Which of the crystals that contain nickel has the wanted Fermi velocity

Target: a Fermi velocity of 5.4 ×10⁵ m/s, within 0.2 ×10⁵ m/s. Candidates: 11 crystals that contain nickel. Each is calculated in turn with PBE in GPAW. Known volume per atom, taken from earlier calculations, per candidate:

```
candidate     structure  volume per atom (Å³)
VNiSi      half-Heusler                13.780
AlNi2Mo         Heusler                12.889
Fe2CoNi            P3m1                11.430
CoNi2Pt            C2/m                12.300
TaFeNiPt           P4mm                14.184
NiAuBi2           P-3m1                23.105
NiAg3            I4/mmm                15.989
Ni3Pd              Pmmm                12.114
NiPdSiGe           Pmm2                14.014
ZnCoNiSn           P4mm                13.845
NiCuIr2          I4/mmm                13.047
```

The choice follows a trend seen in earlier results for crystals that contain nickel. There, a larger volume per atom mostly means a higher Fermi velocity. Ni3Pd is calculated first. It gives 2.2 ×10⁵ m/s. Too low. Next is a crystal with a larger volume per atom, TaFeNiPt at 14.184 Å³. Result: 3.2 ×10⁵ m/s. The result is below the target. NiAg3 has a larger volume per atom (15.989 Å³) and is tried next. It gives 5.5 ×10⁵ m/s. This is the crystal searched for. The search ends.